## Selecting from crystals that contain zinc by volume per atom

This search covers 11 crystals that contain zinc, and the aim is a volume per atom of 13.8 Å³ within 0.5 Å³. Candidates are calculated one by one with r2SCAN in VASP. Each candidate's mean atomic mass, known beforehand, appears in the table below.

```
candidate          mean atomic mass (u)
Mg2ZnHgO4 (P4mm)                  47.32
LuMgZn2 (Heusler)                 82.51
Zn2HgS3 (P3m1)                    71.25
ZnAg3 (P6_3/mmc)                  97.25
Zn5PbSe3S3 (Cm)                   72.27
Zn5Cd3O8 (Pm)                     49.51
Zn2Hg2Se3S (Pm)                  100.11
Mg2ZnO3 (I4/mmm)                  27.00
Mg2ZnS3 (P-3m1)                   35.03
SrZnO2 (Pnma)                     46.25
ZnAg2GeS4 (I-42m)                 60.25
```

Guiding the choice is a trend seen in earlier results for crystals that contain zinc, where a higher mean atomic mass mostly goes with a larger volume per atom. For Zn2Hg2Se3S, the first candidate, the volume per atom comes out as 25.2 Å³. This is too high, so a crystal with a lower mean atomic mass is next: SrZnO2, with 46.25 u. It gives 13.8 Å³. With this result, the crystal sought has been found.